# The elastic constant C33 of crystals that contain aluminium and the search for a set value

Among 14 crystals that contain aluminium, we look for an elastic constant C33 of 116.0 GPa. A deviation of up to 10.0 GPa is accepted. Candidates are calculated one by one with PET-MAD-S 1.6, using UPET.

We already know the formation energy of every candidate from earlier calculations. Here they are.

```
candidate,structure,formation energy (eV/atom)
AlIn2SbP2,I-4m2,-0.37
Al4CuW,I4/mmm,-0.11
ScAlGaN3,I4mm,-1.23
Zr4AlN3,P6_3/mmc,-1.60
AlB4N5,R3m,-1.17
AlGaIn2Sb4,R3m,-0.22
Al3Ga4As4N3,R3m,-0.35
La2Al3Ga3Pt4,P6/mmm,-0.99
AlB5As2P4,P3m1,-0.17
AlIr2W,P4/mmm,-0.64
Al3PN2,P3m1,-1.03
MgAl2As2,R-3m,-0.46
BaAlSi,P-6m2,-0.48
AlGa2As3,P3m1,-0.50
```

We use a trend from earlier results. In crystals that contain aluminium, the elastic constant C33 is mostly lower when the formation energy is higher.

First candidate: AlIn2SbP2. Result: 87.9 GPa.

Since the result is too low, we choose a crystal with a lower formation energy. This is MgAl2As2, at −0.46 eV/atom. Its result is 115.6 GPa.

So the search ends with this crystal, close enough to 116.0 GPa.